Calculations with r2SCAN in GPAW 26.7.0 determine at which thickness of a film with (10-10) faces the electron affinity of CdTe (wurtzite) reaches 3.877 eV within 0.030 eV. Computations were restricted to 4, 7.9, 11.9 and 15.9 Å.

A first run at 7.9 Å gives 3.767 eV. The value is too low. Since a single run gives no direction, a second run follows at 11.9 Å, giving 3.890 eV. This lies within tolerance, so the search stops after two runs.